# Tuning the volume per atom of SiGe3O8 (C2/m) by varying the share of Ge replaced by Sn

This search looked for the share of Ge replaced by Sn that gave SiGe3O8 (C2/m) a volume per atom of 9.034 Å³, within 0.100 Å³. The volume per atom was calculated with PBEsol, using VASP. The only settings at which runs could be carried out were 0, 33.3, 66.7 and 100 %.

The first run, at 100 %, gave 10.998 Å³.

The value from the first run was too high, and that run had been made at one end of the range of settings. This left only settings on one side, and of these 33.3 % was run next, giving 9.663 Å³.

A linear estimate based on the last two runs gave about 2 %. The run at the nearest available setting, 0 %, gave 9.015 Å³.

Since this lay within the tolerance, no further runs were needed, and three runs had been made in total.